One candidate at a time, calculations with HSE06@PBE in GPAW 26.7.0 determine the minimum direct gap until one of 12 crystals that contain zirconium gives 2.633 eV within 0.060 eV. The crystal structures come from an earlier relaxation with a different method, PBE+D3(BJ). The following table lists the mean atomic mass of each candidate, which is already known.

```
candidate    structure  mean atomic mass (u)
ZrHf2S6            R-3                 71.17
Zr2Hf3S10         C2/m                 69.23
ZrSnS4            P3m1                 56.36
Zr2Se3S          P-3m1                 75.24
Zr2Cd2P3Cl3       C2/m                 60.65
Zr2SiGeO8         Pmm2                 34.26
ZrS2            P6_3mc                 51.78
ZrS2         CdI2 type                 51.78
ZrHfSe4         P2_1/m                 97.60
ZrO2         CdI2 type                 41.07
ZrSnSe3S          P3m1                 79.82
ZrS2          P4_2/nmc                 51.78
```

In earlier results for crystals that contain zirconium, the minimum direct gap is mostly smaller when the mean atomic mass is higher. The candidates are chosen with this in mind. The first result, for Zr2Hf3S10, is 1.860 eV. That is too low, so the next candidate has a lower mean atomic mass: Zr2Cd2P3Cl3, with a mean atomic mass of 60.65 u. It gives 1.629 eV. The step to Zr2Cd2P3Cl3 goes the wrong way despite the rule of thumb. The mean atomic mass guides the search only roughly. Since the value lies below the target, the search picks ZrS2 (P6_3mc), whose mean atomic mass of 51.78 u is lower. It gives 2.606 eV. This crystal is the one the search looks for, so the search stops here.